### Finding the strain along [0001] under uniaxial stress that gives Sc3InO6 (R3) a wanted band gap

The task: find the strain along [0001] under uniaxial stress at which Sc3InO6 (R3) has a band gap of 3.74 eV, to within 0.02 eV. Each run is a PBE calculation in Quantum ESPRESSO. Only the settings -3.6, -2.4, -1.2 and 0 % are available for runs.

Start with 0 %: the result is 3.84 eV. The first result, taken at an end of the range, was too high. That leaves settings on one side only, so we go on with −1.2 %, which yields 3.82 eV. That step went the right way but not far enough, so we go on to −3.6 %. It gives 3.68 eV. Draw a straight line through the last two results: it hits the target near −2.6 %. The nearest setting we can use is −2.4 %, and it gives 3.77 eV. The target 3.74 eV falls between the results of the neighbouring settings −3.6 % and −2.4 %. Both are outside the tolerance, so no setting succeeds. The nearest is −2.4 % with 3.77 eV, and a line through both results crosses the target at roughly −2.8 %.

All runs described so far are collected in the following table in the order of calculation.

```
strain (%),band gap (eV)
0,3.84
-1.2,3.82
-3.6,3.68
-2.4,3.77
```